At which biaxial strain in the (001) plane does the mean nearest-neighbour distance of SrRuO3 (I4/mcm) come to 2.121 Å, within 0.001 Å? We answer this with PBE calculations in GPAW 26.7.0. At present, runs can be done only at -1, 0, +1 and +2 %.

The first result, at 0 %, is 2.113 Å. So far the result is too low, and stretching a crystal usually moves its atoms apart. The search therefore moves to +1 %, giving 2.118 Å.

The last two runs, joined by a straight line, point to about +1.6 %. The nearest setting available is +2 %, which gives 2.121 Å. The result meets the target of 2.121 Å within tolerance, and the search is complete.